The share of S replaced by Te that gives Ga2In2Se3S (P3m1) a chosen band gap

This search looks for the share of S replaced by Te that brings the band gap of Ga2In2Se3S (P3m1) to 0.566 eV. A deviation of up to 0.030 eV is accepted. All runs use PBE+D3 in GPAW 26.7.0. The geometries used here come from an earlier relaxation with PBE+D3(BJ). The set of possible settings was limited to 0, 33.3, 66.7 and 100 %.

A first calculation at 0 % returns 0.656 eV. Since the first setting lies at one end of the range, a result that is too high leaves only one side open. The search moves to 33.3 %. This run gives 0.552 eV. The result falls within the tolerance. In total, the search took two runs.